Among 16 crystals of three elements, one is to be found whose maximum zone-centre phonon frequency without LO shift equals 512 cm⁻¹ within a tolerance of 30 cm⁻¹. The candidates are calculated one after another, with HSE06 in the unnamed code.

Earlier calculations give the mean nearest-neighbour distance of the candidates, which is tabulated below.

| candidate | structure | mean nearest-neighbour distance (Å) |
|---|---|---|
| ZrTaN2 | Pmma | 2.2327 |
| V2FeW | Heusler | 2.5595 |
| Mg4Te3S | Cm | 2.6292 |
| InPF6 | R-3 | 1.8005 |
| Fe2NiSn | F-43m | 2.6103 |
| Ti2GaMo | P4/mmm | 2.7161 |
| ZrNi6Si4 | P-6m2 | 2.2978 |
| ZrHf3N4 | P4/mmm | 2.2506 |
| TaMoN2 | Pmma | 2.1706 |
| Hf2GaC | R-3m | 2.4339 |
| MnSnO3 | R-3 | 2.0551 |
| TaVB4 | Pmma | 1.9341 |
| VMoSi4 | C2/m | 2.5529 |
| WMoO6 | P4/n | 1.7890 |
| SrIrAs | P6_3/mmc | 2.7120 |
| TiCo2Si2 | I4/mmm | 2.3046 |

Earlier results for crystals of three elements show that those with a larger mean nearest-neighbour distance mostly have a lower maximum zone-centre phonon frequency without LO shift. This is used to guide the choice of the next candidate. The first candidate chosen is Fe2NiSn. Its maximum zone-centre phonon frequency without LO shift is calculated as 230 cm⁻¹. A value below the target calls for a crystal with a smaller mean nearest-neighbour distance. The choice falls on ZrHf3N4 (2.2506 Å), which yields 529 cm⁻¹. The crystal sought has thus been found, after two runs.